The task is to find the share of Mg replaced by Sc at which MgB2 (P6/mmm) has a lattice parameter a of 3.067 Å, within 0.003 Å, using PBEsol calculations in VASP 6.6.1. Here the choice is restricted: a run can be set up at 0, 25, 50, 75 and 100 %, but nowhere else.

Starting at 100 %, the calculation gives 3.128 Å.

With the first run at a limit of the range and its value too high, the remaining candidates all lie on one side. Trying 50 % next gives 3.093 Å.

The direction was right but the distance was not, so 25 % comes next, with a result of 3.074 Å.

The last step went the right way but not far enough, so the next run goes further, to 0 %. It gives 3.067 Å.

That meets the target within the tolerance, so no further runs are needed.